Here we search for the share of Zn replaced by Cd that brings the density of MgZn2O3 (Cm) to 4.541 g/cm³ within 0.040 g/cm³, using PBE in VASP 6.6.1. We can only run the calculation at the following settings: 0, 25, 50, 75 and 100 %.

At 100 %, the starting point, the result is 5.381 g/cm³. With the first run at one end of the range giving too high a value, the search can only continue toward the other end. The next step is 50 %, which yields 5.049 g/cm³.

We keep going the same way, to 0 %, and obtain 4.562 g/cm³. This matches the target of 4.541 g/cm³ within the tolerance, so the search stops after three runs.